### A crystal with a chosen density of states near the Fermi level among films that contain titanium

This search covers 14 films that contain titanium. The target density of states near the Fermi level is 1.1 states/eV per atom, within 0.1 states/eV per atom. Candidates are calculated one after the other with PBEsol in the unnamed code.

For each candidate, earlier calculations provide the mean nearest-neighbour distance. These values are listed below.

\begin{tabular}{lrrr}
\hline
candidate & crystal structure & film & mean nearest-neighbour distance (Å) \\
\hline
Ti2CoCuSb2(11-20) & R3m & 4.2 Å & 2.4038 \\
Ti5Te2Se2(110) & C2/m & 6.7 Å & 2.5277 \\
TiIrSi2(100) & Pmn2\_1 & 7.8 Å & 2.4283 \\
ZrTi2N2O(110) & I4mm & 8.7 Å & 2.0861 \\
TiAl2Ag(110) & P4/mmm & 4.1 Å & 2.7046 \\
Ti2TaBi(110) & – & 12 Å, Bi at the surface & 2.7765 \\
Ti2Si3Ge(100) & C2 & 8.4 Å & 2.5343 \\
Ti2Co3Pt15(111) & – & 11 Å, Ti at the surface & 2.6812 \\
Ti3Mo3P2N4(10-10) & – & 7 Å, P at the surface & 2.1458 \\
TiVSi2Ge2(110) & F222 & 4.1 Å & 2.4121 \\
Ti2CrN3(001) & Immm & 17.5 Å & 2.0335 \\
HfTiNbN3(010) & Imm2 & 4.4 Å & 2.1348 \\
TiAl2(100) & Cmmm & 9.8 Å & 2.7255 \\
TiSi(010) & Pnma & 5.4 Å & 2.4324 \\
\hline
\end{tabular}

Earlier results for films that contain titanium show a trend. Those with a larger mean nearest-neighbour distance mostly have a higher density of states near the Fermi level. This guides the choice of candidates.

The first candidate, ZrTi2N2O(110), gives 0.5 states/eV per atom.

Too low. So the next candidate has a larger mean nearest-neighbour distance. This is Ti5Te2Se2(110), at 2.5277 Å. Result: 1.1 states/eV per atom.

It meets the target of 1.1 states/eV per atom within the tolerance. The search stops after two runs.